Using MACE-MPA-0 in MACE, we calculated the longitudinal speed of sound for one candidate at a time in order to find which of 10 crystals that contain cobalt reaches 6.6 km/s within 0.1 km/s.

The following table gives the known mean atomic mass of each candidate.

```
candidate     structure  mean atomic mass (u)
Hf12CoAgBi4       P-62m                174.70
Ti3Co3Si2Ge         P-6                 49.91
Al2CoRu            I4mm                 53.49
CoCu2              C2/m                 62.01
CoNiPd            P-6m2                 74.68
CoNiPd2              Cm                 82.62
TiCo6Si3Ge3        P3m1                 54.12
TaNb2AlCo8          R3m                 72.10
NbCo2MoSi2       Pmn2_1                 60.48
Co5Ru2Si2Ge2       P3m1                 63.48
```

Among crystals that contain cobalt, earlier results show that a higher mean atomic mass generally goes with a lower longitudinal speed of sound. This trend guided the choice of candidates.

The initial candidate was Al2CoRu, whose longitudinal speed of sound came out at 7.0 km/s. The result lies above the target. The next candidate, Co5Ru2Si2Ge2, has a higher mean atomic mass (63.48 u) and gave 5.6 km/s. Fitting a straight line to the last two results suggests a mean atomic mass of roughly 56.34 u. TiCo6Si3Ge3, at 54.12 u, is the closest of the candidates left and gave 6.6 km/s. As the value lies within the tolerance, this is the crystal sought, found after three runs.